The aim is to find the pressure that gives AgInTe2 (I-42d) a lattice parameter a of 6.4326 Å, within 0.0050 Å. This is worked out with a series of calculations using HSE06 in the unnamed plane-wave code. The possible settings are 0, 0.5, 1, 1.5 and 2 GPa. Runs at other values are not an option.

The first run, at 0 GPa, gives 6.5333 Å. The value so far is too high. Since pressure usually shortens the lattice parameters, the next setting to try is 1 GPa, which gives 6.4816 Å. Drawing a straight line through the last two results puts the target near 1.95 GPa. We take 2 GPa, the closest setting on offer, and get 6.4360 Å. This meets the target of 6.4326 Å within the tolerance, so no further runs are needed. In all, the search took three runs.